This example shows how to search for the thickness of a film with (11-20) faces that brings the work function of Li4Ag2PbBi (R3m) to 3.742 eV, within 0.010 eV. Each run is a PBEsol calculation in VASP. Runs are possible at 4.7, 7.1, 9.4 and 11.8 Å, and at no other settings in between or beyond these.

A first run at 11.8 Å returns 4.008 eV. Our first run sat at one end of the range of settings, and the value it gave was too high. The only way forward is towards the other end, so we try 7.1 Å next and obtain 3.996 eV. Since the last step did not go far enough, we carry on in the same direction to 4.7 Å and obtain 3.746 eV. That is close enough to the target of 3.742 eV, and we can stop.